Question: which of 16 crystals that contain lanthanum has a shear modulus of 60 GPa, within 3 GPa? The shear modulus is calculated with MACE-MPA-0+D3(BJ) in MACE, one candidate at a time. From earlier calculations, the candidates have the following volumes per atom:

\begin{tabular}{lrr}
\hline
candidate & structure & volume per atom (Å³) \\
\hline
LaNbSi2O8 & I-4m2 & 12.03 \\
NaLaZr2O6 & P4/mmm & 14.15 \\
KLaHf2O6 & P4/mmm & 13.80 \\
LaScAlBiO6 & R3 & 12.23 \\
LaLuSe3 & Pnma & 26.43 \\
KLaHfSnO6 & P4mm & 13.65 \\
LaTaSn2O6 & R-3 & 15.52 \\
LaLuSc2O6 & R3 & 13.00 \\
Ba2LaSbO6 & Fm-3m & 16.38 \\
LaYScAlO6 & R3 & 11.76 \\
LaScNb2O8 & C2 & 12.55 \\
La5YO9 & P3m1 & 15.69 \\
La2ScInO6 & P2\_1/c & 13.71 \\
LaLu5Sc2O12 & Cm & 13.18 \\
LaAlTe3 & P3m1 & 34.66 \\
La2YCu3O6 & C2/m & 17.15 \\
\hline
\end{tabular}

Since a larger volume per atom has mostly meant a lower shear modulus for crystals that contain lanthanum in earlier results, the next candidate is picked by its volume per atom. First candidate: LaTaSn2O6, with a shear modulus of 16 GPa. The result is too low. Next comes LaYScAlO6, whose volume per atom is smaller (11.76 Å³). It gives 89 GPa. A straight line through the two latest results reaches the target at a volume per atom of about 13.25 Å³. Next is LaLu5Sc2O12, the closest left at 13.18 Å³, giving 58 GPa. That matches the target of 60 GPa, so this is the crystal sought, found after three runs.